The question is which biaxial strain in the (110) plane gives YSc4N5 (I4/m) a maximum zone-centre phonon frequency without LO shift of 566.1 cm⁻¹, allowing 1.0 cm⁻¹. It is settled by PET-MAD-S 1.6 calculations in UPET 0.3.1. Of all possible settings, only -2, -1, 0, +1 and +2 % are covered by calculations.

The first run, at +1 %, gives 563.4 cm⁻¹. Too low, and with only one point the trend is unknown. A run at +2 % gives 563.0 cm⁻¹. The last step went the wrong way, so the next run is on the other side, at 0 %. It gives 566.5 cm⁻¹. With that, the result lies within the tolerance, and the search stops after three runs. By interpolation, the setting for exactly 566.1 cm⁻¹ is about +0.13 %.